### Finding the pressure that gives AlAs (zinc blende) its target change in volume per atom

This memo tracks a search: for AlAs (zinc blende), what pressure brings the change in volume per atom to -0.674 % within 0.090 %? Each run uses r2SCAN in GPAW. We can run the calculations at 0.5, 1, 1.5 and 2 GPa and at no other settings.

Starting point: 1.5 GPa, which gives -1.872 %. This falls short of the target, but from one run the direction is unclear. A run at 0.5 GPa gives -0.646 %. That is inside the tolerance, so the search stops here after two runs. For the record, an interpolation between runs puts exactly -0.674 % at about 0.523 GPa.